## Finding the biaxial strain in the (001) plane that gives FeCoNi (Imm2) the wanted density

At which biaxial strain in the (001) plane does the density of FeCoNi (Imm2) reach 8.256 g/cm³, within 0.020 g/cm³? We answer this with calculations using PBE in VASP. Only the settings 0, +1, +2 and +3 % can be used for the runs, so we have to pick from this list.

We start at 0 % and get 8.595 g/cm³.

So far the value is too high. Here some physics helps: stretching a crystal usually lowers its density. Following that, we try +2 % and get 8.369 g/cm³.

With a straight line through the two latest results, we expect the target near +3.0 %. The nearest setting we have is +3 %, and there we get 8.254 g/cm³.

Good, that lies within the tolerance of the target value. The search ends here.